Calculations with the unnamed code at the HSE06 level are applied to 13 films that contain aluminium, one at a time, to find a crystal whose ionisation energy is 5.013 eV within 0.060 eV. Structural relaxation preceded the calculations and was performed with r2SCAN.

Earlier calculations provide the band gap for every candidate, as summarised below.

| candidate | crystal structure | film | band gap (eV) |
|---|---|---|---|
| AlGa2InSb4(11-20) | R3m | 11.0 Å | 1.1 |
| AlGaIn3Sb5(11-20) | R3m | 9.0 Å | 1.3 |
| Al3GaP2N2(11-20) | P3m1 | 7.0 Å | 2.3 |
| Al3InBAs5(11-20) | R3m | 3.9 Å | 2.1 |
| AlGa4As5(11-20) | R3m | 8.0 Å | 1.7 |
| BaAlGeF(101) | P4/nmm | 7.7 Å | 0.4 |
| AlGa2In2Sb5(11-20) | R3m | 4.5 Å | 1.7 |
| AlP(10-10) | wurtzite | 6.7 Å | 2.6 |
| GaAlN2(11-20) | R3m | 4.7 Å | 2.6 |
| LaAlO3(11-20) | R-3c | 10.7 Å | 5.2 |
| AlInP2(11-20) | R3m | 4.0 Å | 2.8 |
| Al2CuAsSe2(100) | I-4m2 | 3.9 Å | 1.8 |
| AlN(110) | zinc blende | 9.3 Å | 3.9 |

Earlier results for films that contain aluminium point to a common trend: where the band gap is larger, the ionisation energy is mostly higher as well. This relation guided the choice of candidates.

The first calculation, for Al3GaP2N2(11-20), returns 5.793 eV. Too high a result leads next to AlGaIn3Sb5(11-20), whose band gap of 1.3 eV is smaller, and the calculation gives 4.981 eV. The crystal thus satisfies the requirement, and the search concluded after two runs.